At which share of Sn replaced by Ge does the volume per atom of Sn2O3 (R-3) reach 16.799 Å³, within 0.200 Å³? Calculations with r2SCAN+rVV10 in VASP answer this. Runs are possible only at 0, 25, 50, 75 and 100 %.

The first run, at 25 %, gives 15.986 Å³.

The result lies below the target, and a single run gives no direction. The run at 0 % gives 16.756 Å³. That is close enough to 16.799 Å³, and no further runs are made.